Target: density of 9.7 g/cm³, tolerance 0.1 g/cm³. Candidates: 8 crystals with the half-Heusler structure. Method: SevenNet-l3i5+D3(BJ). Program: SevenNet. Calculations are made one candidate at a time.

The mean atomic mass of each candidate is already known and is listed below.

```
candidate  mean atomic mass (u)
HfRhBi                    163.5
ScPdSb                     91.0
HfRhP                     104.1
NbRhSn                    104.8
KNaSe                      47.0
YPtSb                     135.2
YNiSb                      89.8
YPdSb                     105.7
```

Selection rule, valid for crystals with the half-Heusler structure: a higher mean atomic mass mostly indicates a higher density, according to earlier results.

1. Run 1, KNaSe: 2.5 g/cm³.
2. Since the value falls short of the target, the search moves to a higher mean atomic mass. YPtSb, at 135.2 u, gives 9.6 g/cm³.

This is the crystal that was looked for. No further candidates are examined.